### Finding the thickness of a hydrogen-capped film with (10-10) faces that gives SiC (wurtzite) the wanted electron affinity

We're searching for the thickness of a hydrogen-capped film with (10-10) faces that gives SiC (wurtzite) an electron affinity of 2.39 eV, plus or minus 0.03 eV, by running PBE+rVV10L in VASP 6.6.1 at several settings. Just so it's clear, the relaxation of the structures was done earlier, with PBE. The set of possible runs is limited to 5.4, 8, 10.7 and 13.4 Å.

So first we try 8 Å. That gives 2.06 eV. The result is too low. To find out which direction helps, we make a second run at 5.4 Å, which comes out at 1.68 eV. That step went the wrong way, so we go to the other side, to 13.4 Å. It gives 2.37 eV. So the result falls within the tolerance, and the search is finished after three runs.

For reference, here is every run in the order it was made.

| thickness (Å) | electron affinity (eV) |
|---|---|
| 8 | 2.06 |
| 5.4 | 1.68 |
| 13.4 | 2.37 |